### Finding the right strain along [001] under uniaxial stress for a chosen effective electron mass in TaNbO5 (Pmm2)

At which strain along [001] under uniaxial stress does the effective electron mass of TaNbO5 (Pmm2) reach 0.59 mₑ, within 0.01 mₑ? Calculations with PBE in VASP can answer this. Runs were possible at a fixed set of settings only. These were -3, -2, -1 and 0 %.

We start at 0 %. The result is 0.72 mₑ. The first run sat at one end of the range of settings, and its value was too high. That leaves only settings on one side. The next run uses −2 %. It gives 0.58 mₑ. That is within the tolerance, and the search ends. Exactly 0.59 mₑ would lie near −1.86 %, if we interpolate between the runs.